For CrPd4 (I4/m), which share of Pd replaced by Pt gives a shear modulus of 57 GPa within 1 GPa? Calculations with PET-OMat-S in UPET answer this. The run grid is fixed at 0, 25, 62.5, 75 and 100 %. Points between these settings cannot be run.

Start at 100 %. Result: 80 GPa.

Run one was made at an extreme setting and came out too high. That leaves settings on one side only. 62.5 % is next, with a result of 77 GPa.

Right direction, too small a step. We go on to 25 %. Result: 65 GPa.

The change helped but fell short. A run further out, at 0 %, gives 57 GPa.

This is within the tolerance. The search ends after four runs.